## Films with (010) faces: picking one by its electron affinity

We search 8 films with (010) faces for an electron affinity of 2.81 eV, within 0.07 eV, calculating one candidate at a time with rVV10 in VASP. We don't relax the structures in these runs. That step uses PBE, a different method, and happens first. Here is the band gap for each candidate, taken from earlier calculations.

| candidate | crystal structure | film | band gap (eV) |
|---|---|---|---|
| SiGe(010) | Pmm2 | 13.9 Å, H-capped | 0.947 |
| PbF2(010) | Pnma | 7.8 Å | 4.236 |
| BaS2(010) | C2/c | 9.6 Å | 1.699 |
| BiSb(010) | P2_1/m | 6.7 Å | 0.190 |
| Y2Sc3AlN6(010) | C2/m | 9.7 Å | 0.666 |
| Si2GeN4(010) | P2_1/m | 7.5 Å | 0.891 |
| YScInN3(010) | Imm2 | 9.5 Å | 1.272 |
| Sc2GeTe3Se(010) | Imm2 | 8.8 Å | 0.513 |

Here the band gap helps us. For films with (010) faces, earlier results show that a larger band gap mostly means a smaller electron affinity, so we pick candidates accordingly.

1. First up is Si2GeN4(010). It comes out at 5.07 eV.
2. Too high. We move to a larger band gap and take PbF2(010), whose band gap is 4.236 eV. It gives 2.63 eV.
3. That lands too low. We choose YScInN3(010), which has a smaller band gap of 1.272 eV, and get 2.86 eV.

That matches what we want, so this crystal is our answer.